# Screening crystals of three elements by density

Target: a density of 4.388 g/cm³, within 0.100 g/cm³, among 11 crystals of three elements. Candidates were calculated one by one with PBE in VASP. The candidates with their known mean atomic mass:

| candidate | mean atomic mass (u) |
|---|---|
| HgGeSe3 (P4mm) | 102 |
| ZnBe2Se3 (P6_3mc) | 53 |
| PtSeS4 (F-43m) | 67 |
| Be3Te2Se (F222) | 60 |
| ZnSi2N2 (P4/mmm) | 30 |
| Al4RuGe (I4/mmm) | 47 |
| Zr6RuGe (Pm-3) | 90 |
| Al2GaP3 (P-6m2) | 36 |
| PbB3Sb (P4mm) | 72 |
| SiGeO4 (P4_2/mnm) | 27 |
| Hg3SI (P4mm) | 152 |

For crystals of three elements, earlier results show that a higher mean atomic mass mostly goes with a higher density. The choice of candidate follows this.

Starting with PbB3Sb, we obtain 7.093 g/cm³. The value is too high, so the next candidate, ZnSi2N2, has a lower mean atomic mass (30 u). It yields 3.815 g/cm³. The last two results, taken on a straight line, point to a mean atomic mass near 37 u. Next is Al2GaP3, closest at 36 u. It gives 3.379 g/cm³. Al2GaP3 does not follow the rule of thumb: its result lies further from the target, so the mean atomic mass alone is not enough. We continued. Since the value falls short, we chose Be3Te2Se, with a higher mean atomic mass of 60 u, and obtained 4.369 g/cm³. This is the crystal sought, so the search ends here.